### Determination of the strain along [111] under uniaxial stress that yields a prescribed volume per atom in Ba2ZrTiO6 (Fm-3m)

For Ba2ZrTiO6 (Fm-3m), the strain along [111] under uniaxial stress giving a volume per atom of 14.175 Å³ within 0.004 Å³ is searched for, using CHGNet 0.3.0 as implemented in the chgnet package. The settings considered here are restricted to -1.5, -1, -0.5 and 0 %.

An initial run is made at 0 % and results in 14.207 Å³.

It is known that stretching a crystal usually gives it more volume. With the current value too high, the calculation was therefore repeated at −0.5 %, which yielded 14.176 Å³.

The target is thus reached within the tolerance, and the search was completed after two runs.